### Screening crystals of space group P-6m2 for a target minimum direct gap

The question here is which of 13 crystals of space group P-6m2 has a minimum direct gap of 3.7 eV, within 0.2 eV, where the minimum direct gap is calculated with HSE06@PBE in GPAW one candidate at a time. Before these calculations, all structures were relaxed with PBEsol. Below, each candidate is shown with its mean atomic mass, known beforehand.

| candidate | mean atomic mass (u) |
|---|---|
| BaLiAs | 73 |
| Al2GaInO6 | 33 |
| K3IBr2 | 67 |
| NaSr2AsI2 | 88 |
| RbSr2AsI2 | 98 |
| KSrCO3F | 29 |
| AlBN2 | 16 |
| KSr2AsI2 | 91 |
| Mg3ZnO4 | 25 |
| Mg3ZnSe4 | 57 |
| KCaCO3F | 23 |
| CsSr2AsI2 | 106 |
| HfSiO4 | 45 |

The choice is guided by a pattern seen in earlier results for crystals of space group P-6m2: a higher mean atomic mass mostly comes with a smaller minimum direct gap.

1. For Mg3ZnO4, the first candidate, the calculation yields 4.4 eV.
2. That is too high, so a crystal with a higher mean atomic mass is next: Al2GaInO6, whose mean atomic mass is 33 u. It gives 3.7 eV.

Since the result agrees with the target value, 3.7 eV, within the tolerance, this is the crystal we wanted.